Which of 15 crystals that contain bismuth has a transverse speed of sound of 2.229 km/s, within 0.090 km/s? The transverse speed of sound is calculated with PBEsol in the unnamed code, one candidate at a time.

Previous calculations provide the mean nearest-neighbour distance of each candidate. They are listed in the table below.

```
candidate          structure  mean nearest-neighbour distance (Å)
BaBiAsO6                P312                                 1.98
VFeBi           half-Heusler                                 2.54
YNiBi           half-Heusler                                 2.77
In3Bi2P                 P3m1                                 2.73
SrBiSbO6                P312                                 2.08
AlGa2Cd3Bi3Te3            Cm                                 2.72
SrBiClO2                Cmcm                                 2.46
Li2NbBiO6               P4/m                                 2.07
Li2In4Bi2SeS3             C2                                 2.54
Li2NbBiO6                R-3                                 1.97
AgSnBi                  R-3m                                 2.82
YBi2ClO4              P4/mmm                                 2.38
KBiO2                   R-3m                                 2.51
Ga2InBi2P               P3m1                                 2.59
LiCdBi                P4/nmm                                 2.97
```

Earlier data on crystals that contain bismuth show a tendency that helps here. Those with a larger mean nearest-neighbour distance mostly have a lower transverse speed of sound, and the next candidate is chosen accordingly.

The first calculation, for Ga2InBi2P, gives a transverse speed of sound of 1.674 km/s. The result falls short, and the next choice is YBi2ClO4, whose mean nearest-neighbour distance of 2.38 Å is smaller. It yields 2.272 km/s. With this result the search is complete, and this is the crystal that was looked for.